At which share of Se replaced by S does the Debye temperature of PbSe (rock salt) come to 200.8 K, within 1.0 K? Calculations with PBEsol, carried out in CP2K, are used to answer this. Only the settings 0, 50, 75 and 100 % are available for the runs.

At 50 %, the first calculation yields 213.0 K. This value is too high. Since a single run does not show in which direction to move, a second run is made at 100 %. It gives 227.4 K. Drawing a straight line through the last two points puts the target near 8 %. The next run is therefore made at 0 %, the nearest available setting, and gives 201.2 K. The result agrees with the target of 200.8 K within the tolerance, so the search is complete after three runs.